### Crystals that contain iridium: looking for a given Drude plasma energy

The task is to find which of 11 crystals that contain iridium has a Drude plasma energy of 6.897 eV, within 0.100 eV. We calculate the Drude plasma energy for one candidate at a time with r2SCAN in the unnamed code.

Earlier calculations give the Fermi velocity for each of the candidates, as listed below.

| candidate | structure | mean Fermi velocity (×10⁵ m/s) |
|---|---|---|
| TiAlIrW | F-43m | 3.21 |
| AgRhIr2 | P3m1 | 4.67 |
| AgIr2W | P4/mmm | 5.53 |
| AgIr | WC type | 3.47 |
| TiAgIrRu | P3m1 | 2.51 |
| AgIrW2 | Pmm2 | 4.11 |
| IrSn2 | fluorite | 8.07 |
| Cu2AgIr | P4/mmm | 5.35 |
| TiIrRuW | P4mm | 3.03 |
| Ir2Sb | antifluorite | 10.40 |
| AlIr2W | P4/mmm | 8.84 |

Among crystals that contain iridium, a higher Fermi velocity mostly goes with a higher Drude plasma energy, according to earlier results. That helps us decide which candidate to try. The search begins with TiAlIrW. Its Drude plasma energy is 4.872 eV. The value is below the target, so we go to a higher Fermi velocity. IrSn2, with 8.07 ×10⁵ m/s, gives 5.984 eV. Since the result is too low, the next candidate should have a higher Fermi velocity. We take Ir2Sb (10.40 ×10⁵ m/s) and get 6.935 eV. This crystal meets the target of 6.897 eV within the tolerance, so we stop after three runs.